Among 9 films that contain selenium, a crystal with an electron affinity within 0.1 eV of 3.2 eV is sought. Each candidate is calculated in turn with PBE+D3, using SIESTA 5.4.2.

The band gap of each candidate, known from earlier calculations, is listed below.

| candidate | crystal structure | film | band gap (eV) |
|---|---|---|---|
| Zn5Se3S2(110) | – | 10 Å, S at the surface | 1.95 |
| ZnSe(110) | zinc blende | 11.9 Å | 1.86 |
| ZnCdTeSe(11-20) | R3m | 4.3 Å | 2.24 |
| MgZnSe2(11-20) | R3m | 8.3 Å | 2.45 |
| MgZn3CdSe5(11-20) | R3m | 4.1 Å | 2.70 |
| Zn5Se3O2(110) | – | 10 Å, O at the surface | 0.55 |
| CdHgSeS(11-20) | R3m | 8.5 Å | 1.22 |
| Cd4SeS3(010) | Cm | 8.5 Å | 1.96 |
| Zn3Te2Se(10-10) | – | 11 Å, Se at the surface | 1.79 |

Since earlier results for films that contain selenium mostly pair a larger band gap with a smaller electron affinity, the candidates are chosen accordingly.

1. We start with Zn3Te2Se(10-10), which gives 3.6 eV.
2. Being above the target, this calls for a larger band gap. ZnCdTeSe(11-20), at 2.24 eV, gives 3.4 eV.
3. A linear estimate from the last two results places the target near a band gap of 2.69 eV. The closest remaining candidate is MgZn3CdSe5(11-20), at 2.70 eV, with 3.2 eV.

This result lies within the tolerance, so this crystal is the one looked for.